### Search of films with (010) faces that contain oxygen for a given electron affinity

Which of 12 films with (010) faces that contain oxygen has an electron affinity of 5.9 eV, within 0.2 eV? The electron affinity is calculated with r2SCAN in VASP, one candidate at a time. Earlier calculations provide the band gap of every candidate, listed below.

| candidate | crystal structure | film | band gap (eV) |
|---|---|---|---|
| Y2Si2O7(010) | P2_1/c | 5.4 Å | 4.3 |
| YScO3(010) | P2_1/m | 7.5 Å | 3.8 |
| In2O3(010) | Pbcn | 11.0 Å | 0.7 |
| Sr2PdO3(010) | Immm | 7.9 Å | 0.4 |
| Mg2ZnHgO4(010) | Amm2 | 12.0 Å | 0.8 |
| KClO3(010) | P2_1/m | 8.4 Å | 5.7 |
| Ti2N2O(010) | Cc | 10.2 Å | 1.9 |
| ScTaO4(010) | P-1 | 15.3 Å | 2.9 |
| ZrGeO4(010) | Cmmm | 10.0 Å | 1.2 |
| Na2SeO4(010) | Fddd | 12.9 Å | 4.0 |
| ZrTiO4(010) | P2_1/m | 7.7 Å | 4.2 |
| Au2O3(010) | Fdd2 | 9.6 Å | 0.4 |

In earlier results for films with (010) faces that contain oxygen, the electron affinity is mostly smaller where the band gap is larger. Candidates are chosen accordingly.

First candidate: KClO3(010), giving 1.2 eV. Too low, hence a smaller band gap. ZrGeO4(010), at 1.2 eV, gives 6.0 eV. With the result inside the tolerance of the target, this crystal is the one sought. The search took two runs.